# Finding the share of Se replaced by S that gives Se (Pm-3m) a target lattice parameter a

Our aim is a lattice parameter a of 2.800 Å for Se (Pm-3m), within 0.010 Å. The setting to vary is the share of Se replaced by S, and each run is an r2SCAN+D4 calculation in VASP. Runs can be done at 0, 25, 75 and 100 %, but not at any setting in between or beyond.

The first run, at 25 %, gives 2.746 Å. The value is below the target, but one run alone cannot tell us which way to move. A second run at 100 % gives 2.559 Å. Drawing a straight line through the last two points puts the target near 3 %, so we run at 0 %, the closest setting available, and get 2.801 Å. This lies within the tolerance, and we stop here after three runs.